Using ABINIT and LDA, we look for the biaxial strain in the (0001) plane at which the calculated band gap of Al2SeS (P-6m2) equals 1.117 eV, allowing a deviation of 0.008 eV. The crystal structures used here had been relaxed beforehand with PBE+D3(BJ). For this task, the runs have been set up at 0, +0.75, +1.5 and +2.25 % and at no other settings.

A first run at 0 % gives a value of 1.172 eV.

Since the first run already sat at an end of the range and came out too high, the search can only move the other way. +0.75 % gives 1.120 eV.

This result is within the tolerance, which completes the search.